Ti (fcc): adjusting pressure to reach a set density

We looked for the pressure at which Ti (fcc) has a density of 4.672 g/cm³, to within 0.020 g/cm³, using MEAM in LAMMPS 22 Jul 2025. Calculations could be set up at 0, 4, 8 and 12 GPa and at no other settings.

At 0 GPa, the first calculation gave 4.503 g/cm³.
Because pressure raises the density and the last result was too low, the next setting followed directly: 4 GPa. Its run gave 4.661 g/cm³.
It lay within the tolerance, and the search stopped there.